**Tuning the mean nearest-neighbour distance of Ge2SnTe3 (Cm) by biaxial strain in the (100) plane**

The mean nearest-neighbour distance of Ge2SnTe3 (Cm) should come to 2.870 Å, within 0.001 Å. I search over the biaxial strain in the (100) plane, with PBE in CP2K 2026.2. My choice is limited to -3, -2, -1 and 0 %.

I begin with 0 % and get 2.876 Å.
I need to correct a value that is too high. Given that stretching a crystal usually moves its atoms apart, the setting to try is -2 %. It yields 2.863 Å.
A linear estimate gives about -0.9 %. I take -1 %, the nearest setting, and get 2.870 Å.
This result is within the tolerance, so no further runs are needed.

Below are all runs, in the order in which I ran them.

```
strain (%)  mean nearest-neighbour distance (Å)
0                                         2.876
-2                                        2.863
-1                                        2.870
```